We want a volume per atom of 11.68 Å³ for Ta5NbN6 (Cm), within 0.02 Å³. The setting to change is the biaxial strain in the (010) plane. All runs are PBE calculations in VASP. The available settings are -0.5, 0, +0.5 and +1 %. Runs at any other setting are not possible.

Our first calculation is at 0 %. It yields 11.55 Å³. So far the result is too low. Because stretching a crystal usually gives it more volume, the next setting is +1 %. It gives 11.73 Å³.

Fit a straight line to the last two points. It predicts the target at about +0.72 %. So we try +0.5 %, which gives 11.64 Å³. So none of the available settings works. The results for the neighbours +0.5 % and +1 % enclose 11.68 Å³, yet both lie outside the tolerance. The nearer one is +0.5 %, with 11.64 Å³. A straight line through both results reaches 11.68 Å³ near +0.72 %.